## Selecting among films that contain sulfur by ionisation energy

The aim is to find which of 14 films that contain sulfur has an ionisation energy of 6.27 eV, to within 0.10 eV. The ionisation energy is calculated with PBEsol in VASP, one candidate at a time. For each candidate, the band gap is already known from previous calculations and is tabulated below.

```
candidate          crystal structure                    film  band gap (eV)
HfSnS3(010)                     Pnma                   3.7 Å            2.0
Na2SO4(010)                     Fddd                   4.9 Å            4.6
CaYAsS(110)                   P4/mmm                  11.4 Å            0.2
ZnBeS2(11-20)                    R3m                   5.4 Å            2.2
MgCd3Se3S(11-20)                 R3m                  10.6 Å            1.6
CdPbS2(11-20)                   R-3m                   8.0 Å            1.3
CuAgS(010)                      Pnma                   4.0 Å            2.4
Ti3S2O4(001)                       –   7 Å, S at the surface            1.1
Na3LiS4(11-20)                 P-6m2                   8.6 Å            1.3
La2MgHfSO5(11-20)                  –  11 Å, S at the surface            3.1
Zn2SO(010)                        Cm                  15.6 Å            1.7
MgZnHgS3(11-20)                 P3m1                   7.9 Å            1.9
Al2In2S5O(100)                    C2                   4.5 Å            0.7
CdS(110)                 zinc blende                  18.6 Å            1.3
```

The choice is guided by earlier results for films that contain sulfur: within that group, those with a larger band gap mostly show a higher ionisation energy. First, CdS(110) is calculated, giving an ionisation energy of 5.98 eV. Since the result falls short of the target, Zn2SO(010) is chosen next for its larger band gap of 1.7 eV. Its value is 6.11 eV. A straight line through the last two results puts the target at a band gap of about 2.2 eV. Of the candidates left, ZnBeS2(11-20) comes closest (2.2 eV), and it gives 6.25 eV. The crystal sought has therefore been found, after three runs.